Calculations with PET-OMat-S in UPET are used to find, among 12 crystals that contain tantalum, one whose bulk modulus is 236.0 GPa within 5.0 GPa. Candidates are taken one at a time.

For each candidate, the formation energy is already known from previous calculations and is tabulated below.

```
candidate,structure,formation energy (eV/atom)
Ta2Nb4CN2,C2,-0.769
Ta2MoCN2,Amm2,-0.742
TaSi7C8,P3m1,-0.161
TaNb3B4,Pm-3m,-0.619
Ta5MoC6,C2/m,-0.517
TaNb3Co12,P4/mmm,-0.174
Ta3CrMo2N6,C2/m,-0.741
Ta2Ir,I4/mcm,-0.427
Ta4Co2WMo,P4/mmm,-0.097
ZrHfTaN3,P2_1/m,-1.533
Ta2MoCN2,P-6m2,-0.677
Ta2WMoN4,P-6m2,-0.732
```

For crystals that contain tantalum, previous results indicate that the formation energy and the bulk modulus tend to move in opposite directions, a higher formation energy mostly accompanying a lower bulk modulus. The next candidate is chosen with this in mind. For Ta2MoCN2 (Amm2), the first candidate, the bulk modulus comes out at 304.5 GPa. Since the result exceeds the target, TaNb3Co12 is chosen next for its higher formation energy of -0.174 eV/atom. Its value is 205.8 GPa. A linear estimate from the last two results places the target at a formation energy of about -0.348 eV/atom. The nearest remaining candidate is Ta2Ir, at -0.427 eV/atom, which yields 234.1 GPa. The crystal sought has therefore been found, after three runs.